Which of 12 crystals of space group Cc that contain sulfur has a mean nearest-neighbour distance of 2.233 Å, within 0.010 Å? The mean nearest-neighbour distance is calculated with PBEsol in VASP for one candidate at a time. The table below lists the mean atomic mass, already known, for each candidate.

```
candidate	mean atomic mass (u)
Ca2MgS3	33.44
GaAgSeS	72.16
Cu2GeS3	49.32
Cd4GeS6	64.97
InCuTeS	84.51
AlAgSeS	61.47
AlAgTeS	73.63
BaSeS	82.79
Cd4SiS6	60.92
InAuS3	81.59
Hg2SeS	128.05
InAgSeS	83.43
```

Since earlier results for crystals of space group Cc that contain sulfur show a higher mean atomic mass mostly going with a larger mean nearest-neighbour distance, the candidates are chosen accordingly.

For InCuTeS, the first candidate, the result is 2.405 Å. That is too high, so a crystal with a lower mean atomic mass comes next: Cu2GeS3, whose mean atomic mass is 49.32 u. It gives 2.239 Å. Since this is within the tolerance of the target value, this crystal is the one that was looked for, found after two runs.